We are looking for a crystal with a shear modulus of 45 GPa, give or take 1 GPa, among 15 crystals of space group Fmm2 that contain tin. Each candidate is calculated in turn with PET-OMat-S, using UPET 0.3.1. Earlier calculations give the following values of mean nearest-neighbour distance for the candidates.

| candidate | mean nearest-neighbour distance (Å) |
|---|---|
| Si3Sn | 2.43 |
| Si2Ge3Sn3 | 2.54 |
| Si4Ge3Sn | 2.44 |
| Co2Sn3Pb | 2.76 |
| Ag12Sn3Sb | 2.98 |
| Li2Ag2Sn2Sb3As | 2.72 |
| Co2Ni2Si7Sn | 2.32 |
| SiGe4Sn3C8 | 2.01 |
| Si4GeSn3 | 2.51 |
| Si2SnC | 2.00 |
| Li2Ag2Sn2SbAs3 | 2.68 |
| AlCu2Sn3 | 2.76 |
| Co2SnPb3 | 2.83 |
| MnCu2SnSe2S2 | 2.38 |
| In2CdSnAs2P2 | 2.60 |

For crystals of space group Fmm2 that contain tin, earlier data show a lower shear modulus mostly accompanying a larger mean nearest-neighbour distance. That trend informs which candidate comes next. Starting with Si2Ge3Sn3: 34 GPa. That is too low, so a crystal with a smaller mean nearest-neighbour distance is next: Si4Ge3Sn, whose mean nearest-neighbour distance is 2.44 Å. It gives 45 GPa. That is the one. Two runs in all.